**Finding the pressure at which Cs2AgSbCl6 (Fm-3m) attains a target mean nearest-neighbour distance**

The question here is at which pressure the mean nearest-neighbour distance of Cs2AgSbCl6 (Fm-3m) reaches 2.8570 Å, within 0.0090 Å. I answered it with r2SCAN calculations in GPAW. I could run the calculations only at the following settings: 0, 2, 4 and 6 GPa.

The starting point was 0 GPa, where the value came out as 2.8824 Å. It is known that pressure usually brings the atoms closer together. Because the current value was too high, this pointed to 4 GPa as the next setting, and the run there gave 2.7968 Å. A straight line through the last two runs reaches the target at about 1.2 GPa. The nearest available setting is 2 GPa, and it gave 2.8381 Å. This search found no suitable setting. For the neighbouring settings 0 GPa and 2 GPa, the results lie on either side of 2.8570 Å, each outside the tolerance. I take 2 GPa, at 2.8381 Å, as the closest, and linear interpolation suggests about 1.1 GPa.